# Searching films with (11-20) faces for a wanted surface energy

Which of these 11 films with (11-20) faces has a surface energy of 0.620 J/m², within 0.090 J/m²? I calculated the surface energy one candidate at a time with PBE in VASP.

Here is the mean nearest-neighbour distance for each candidate, taken from earlier calculations.

| candidate | crystal structure | film | mean nearest-neighbour distance (Å) |
|---|---|---|---|
| Ga2In3Sb2As3(11-20) | R3m | 4.4 Å | 2.58 |
| FePd(11-20) | R-3m | 9.5 Å | 2.57 |
| Al2Ga3As5(11-20) | R3m | 4.1 Å | 2.42 |
| MgB2(11-20) | P6/mmm | 4.6 Å | 1.91 |
| Al2CuAg(11-20) | R3m | 5.8 Å | 2.56 |
| NiTe2(11-20) | CdI2 type | 9.7 Å | 2.51 |
| AlGaBiAs(11-20) | R3m | 10.8 Å | 2.55 |
| La2WO6(11-20) | R-3 | 12.8 Å | 2.01 |
| CdPbTe2(11-20) | R-3m | 9.0 Å | 2.89 |
| ZrHfCN(11-20) | P3m1 | 4.8 Å | 2.13 |
| TaNbN2(11-20) | P-6m2 | 4.5 Å | 2.03 |

Earlier results for films with (11-20) faces show that those with a larger mean nearest-neighbour distance mostly have a lower surface energy. That guides which candidate to try.

Starting with CdPbTe2(11-20), the calculated surface energy is 0.149 J/m². Too low. Going to a smaller mean nearest-neighbour distance, I picked Ga2In3Sb2As3(11-20) (2.58 Å), which gives 0.311 J/m². A straight line through the last two results puts the target at a mean nearest-neighbour distance of about 1.99 Å. Among the remaining candidates, La2WO6(11-20) comes nearest, at 2.01 Å. It gives 0.603 J/m². Done. La2WO6(11-20) comes out at 0.603 J/m², within range of 0.620 J/m². That took three runs.